# Finding the strain along [11-20] under uniaxial stress that gives AlN (wurtzite) a chosen volume per atom

This section determines the strain along [11-20] under uniaxial stress that brings the volume per atom of AlN (wurtzite) to 10.76 Å³ within 0.01 Å³. The calculations use PBE in SIESTA. The calculations cover only the settings 0, +0.8, +1.6 and +2.4 %.

A first calculation at 0 % returns 10.71 Å³. So far the value is too low. Given that stretching a crystal usually gives it more volume, the search turns to +1.6 %, where the calculation yields 10.80 Å³. From a linear estimate through the last two points, the target lies at about +0.89 %. At +0.8 %, the closest available setting, the calculation gives 10.76 Å³. With this value inside the tolerance, the search stops. It takes three runs in all.